Target: a density of 17.733 g/cm³, within 0.300 g/cm³, among 12 crystals that contain tantalum. Candidates are computed one by one using PBEsol in the unnamed plane-wave code. Candidates and their mean atomic mass, known beforehand:

| candidate | mean atomic mass (u) |
|---|---|
| Ta5V (Cmmm) | 159.3 |
| TaNF (Cmmm) | 71.3 |
| Ta2AlRu (I4/mmm) | 122.5 |
| Zr2TaCo3 (Cm) | 90.0 |
| Ta5NbC6 (P-3m1) | 89.1 |
| ZrTa (CsCl type) | 136.1 |
| Sr2ZrTaO6 (I4/m) | 54.3 |
| Ta2Al5Pt (P4/mmm) | 86.5 |
| TaVSi (P3m1) | 86.7 |
| Ta4W3 (R-3m) | 182.2 |
| TaW6 (C2/m) | 183.4 |
| Ta2Cr3CN4 (Amm2) | 58.6 |

Earlier results for crystals that contain tantalum show that those with a higher mean atomic mass mostly have a higher density, which guides the choice.

We start with Sr2ZrTaO6, which gives 6.776 g/cm³.

Below the target, hence TaW6 next, whose mean atomic mass of 183.4 u is higher. Result: 19.141 g/cm³.

By a straight line through the last two results, the target lies at a mean atomic mass of about 168.7 u. The closest remaining crystal, Ta5V (159.3 u), gives 15.604 g/cm³.

The last two results, joined by a straight line, suggest a mean atomic mass of roughly 173.8 u. The remaining candidate nearest to it, Ta4W3 at 182.2 u, yields 17.564 g/cm³.

This lies close enough to the target of 17.733 g/cm³, which makes this crystal the answer.